### Progress report: pressure and the density of AlRu (CsCl type)

The question for AlRu (CsCl type) is at which pressure its density reaches 7.70 g/cm³, within 0.01 g/cm³. I am answering it with RPBE calculations in SIESTA 5.4.2. My runs are restricted to 0, 2.5, 5 and 7.5 GPa.

At 2.5 GPa I get 7.80 g/cm³.

The value so far was too high. Since pressure raises the density, I moved to 0 GPa, on the side this points to, and obtained 7.70 g/cm³.

Since this is within the tolerance, no further runs were needed.